For AlN (P6_3/mmc), we look for the thickness of a film with (0001) faces that gives an ionisation energy of 5.273 eV within 0.007 eV. The ionisation energy is calculated with PBE, using Quantum ESPRESSO. For this question, the set of allowed settings is fixed: 6.3, 8.4, 10.5 and 12.6 Å.

The first setting tried is 6.3 Å, which gives 5.412 eV. The result of the first run, made at the edge of the range of settings, was above the target. This leaves settings on one side only. Of these, 10.5 Å is run next, with the result 5.333 eV. The last step went the right way but not far enough. The next run is further on, at 12.6 Å. It gives 5.269 eV. The result meets the target of 5.273 eV within the tolerance. The search stops here.